**Screening crystals that contain germanium for a target value of band gap**

Among 11 crystals that contain germanium, we look for one whose band gap comes to 2.558 eV within 0.100 eV, calculating the band gap with AM05 in VASP 6.6.1 for one candidate after another. The crystal structures used here had been relaxed beforehand with r2SCAN.

The mean atomic mass is already known for every candidate and is listed in the table below.

| candidate | mean atomic mass (u) |
|---|---|
| SiGeO4 (P-42_1m) | 27 |
| GeN2 (Pa-3) | 34 |
| Ge2SiN4 (Cc) | 33 |
| Zr3TiSi4Ge4 (C222) | 60 |
| ZrSi2GeO8 (C2/m) | 29 |
| SiGe7 (R3) | 67 |
| Si7Ge (Pm) | 34 |
| Si7Ge3Sn2 (P3m1) | 54 |
| Si9GeC4 (Cm) | 27 |
| ZrTiSi2Ge2 (F222) | 57 |
| Zr2SiGeO8 (Cmm2) | 34 |

Earlier results for crystals that contain germanium show that those with a higher mean atomic mass mostly have a smaller band gap. This guides the choice among the candidates.

We begin with ZrTiSi2Ge2, for which the calculation gives 0.000 eV. As the last result is too low, we move to ZrSi2GeO8, whose mean atomic mass is lower at 29 u, and obtain 2.953 eV. The last two results, read as a straight line, place the target at a mean atomic mass of about 33 u. This points to Ge2SiN4, the nearest of the remaining candidates at 33 u, which gives 2.729 eV. The value is above the target, and the next candidate is therefore GeN2, whose mean atomic mass of 34 u is higher. Its result is 2.532 eV. That agrees with 2.558 eV within the tolerance, so this crystal is the one we were looking for.